**Finding the biaxial strain in the (001) plane that gives W3Mo2 (Fmmm) the right mean nearest-neighbour distance**

At what biaxial strain in the (001) plane does W3Mo2 (Fmmm) arrive at a mean nearest-neighbour distance of 2.74 Å, give or take 0.01 Å? The search below answers this with PET-MAD-S 1.6 calculations in UPET. Because runs can only be performed at -3, -2, -1 and 0 %, the question comes down to choosing among these settings.

To begin with, a run at -1 % gives 2.72 Å. So far the result is too low. Physics offers a guide here: stretching a crystal usually moves its atoms apart. Following that hint, the next run uses 0 % and yields 2.74 Å. This settles the question: at 0 % the value comes to 2.74 Å, within range of 2.74 Å, and it took two runs to get there.